Setting the mean nearest-neighbour distance of SnS2 (CdI2 type) by adjustment of biaxial strain in the (0001) plane

The task is to determine the biaxial strain in the (0001) plane at which the mean nearest-neighbour distance of SnS2 (CdI2 type) reaches 2.563 Å, within 0.001 Å. This is addressed by calculations with PBE+D3 in GPAW. Calculations are available only at the following settings: -2.4, -1.6, -0.8 and 0 %.

The first run, at 0 %, gives 2.587 Å. The value so far is too high. Since stretching a crystal usually moves its atoms apart, the next run uses -0.8 %, which gives 2.579 Å. The linear estimate based on the last two runs is approximately -2.40 %. The closest setting that can be used is -2.4 %, and it yields 2.563 Å. The search ends at -2.4 %, where the value is 2.563 Å, within the tolerance of the target.